Finding the strain along [001] under uniaxial stress that gives Ti2NiIrSi2 (P2_1/m) the wanted density

Calculations with the unnamed code at the r2SCAN level are employed to determine the strain along [001] under uniaxial stress at which the density of Ti2NiIrSi2 (P2_1/m) equals 8.159 g/cm³ within 0.004 g/cm³. Only the settings -1.5, -0.75, 0, +0.75 and +1.5 % are accessible to the calculations, which restricts the comparison to these points.

A calculation at 0 % provides the starting value of 8.120 g/cm³. The result so far was too low, and since stretching a crystal usually lowers its density, the next run used -0.75 %, which gave 8.140 g/cm³. A linear estimate based on the two latest runs gives roughly -1.46 %, and the calculation at the closest available setting, -1.5 %, returns 8.159 g/cm³. The result is therefore close enough to the target, and the search concluded after three runs.

The following table gathers all of the runs just described, kept in their original sequence.

```
strain (%),density (g/cm³)
0,8.120
-0.75,8.140
-1.5,8.159
```